## Setting the density of GaSb (zinc blende) by biaxial strain in the (110) plane

Objective: find the biaxial strain in the (110) plane at which the density of GaSb (zinc blende) reaches 5.633 g/cm³, within 0.009 g/cm³. Method: PBEsol calculations in GPAW 26.7.0. Runs are available only at the following settings: -0.75, 0, +0.75 and +1.5 %.

Starting at 0 %, the calculation gives 5.572 g/cm³.

Stretching a crystal usually lowers its density. With the value too low, this points to -0.75 % as the next setting. Result: 5.630 g/cm³. This satisfies the tolerance, so no further runs are needed. Total: two runs.